### Which biaxial strain in the (001) plane yields the wanted band gap in SiGeN2O (Cm)

Which biaxial strain in the (001) plane gives SiGeN2O (Cm) a band gap of 6.10 eV? A deviation of up to 0.02 eV is accepted. The band gap is calculated with G0W0@PBEsol in VASP. The geometries come from an earlier relaxation with PBEsol. The choice of setting is limited to -3.6, -2.4, -1.2 and 0 %.

Start at 0 %. This gives 5.79 eV. The result is too low, and the first run sat at the edge of the range. So only one direction is left. Running -2.4 % gives 6.09 eV. The target is 6.10 eV, and this result lies within the tolerance. We stop here.